# Finding a crystal with a given Young's modulus among crystals of space group Pmmm that contain iridium

The task is to pick, from 10 crystals of space group Pmmm that contain iridium, one with a Young's modulus of 190.08 GPa, allowing 6.00 GPa either way. The Young's modulus of each candidate is calculated with MACE-MPA-0 in MACE, one at a time. Earlier calculations already give the mean nearest-neighbour distance of each candidate, as listed in the following table.

| candidate | mean nearest-neighbour distance (Å) |
|---|---|
| Co2IrRuSi8 | 2.351 |
| Fe3Ni5Pt3Ir | 2.563 |
| Au3Pd3Ir4 | 2.710 |
| NbIr2WO8 | 2.035 |
| FeNiPdIr | 2.629 |
| TiIr2RuO8 | 1.986 |
| NbCoIrRu | 2.694 |
| Ni2CuIr | 2.576 |
| TiIrO4 | 1.985 |
| TaCoIrRu | 2.697 |

Earlier results for crystals of space group Pmmm that contain iridium show that those with a larger mean nearest-neighbour distance mostly have a higher Young's modulus. We used this to guide our choice of candidates.

The calculation for Co2IrRuSi8, the first candidate, gives 94.43 GPa. This is too low, so we next take a crystal with a larger mean nearest-neighbour distance: Au3Pd3Ir4, whose mean nearest-neighbour distance is 2.710 Å. It gives 187.10 GPa. With this result the crystal meets the requirement, and the search stops.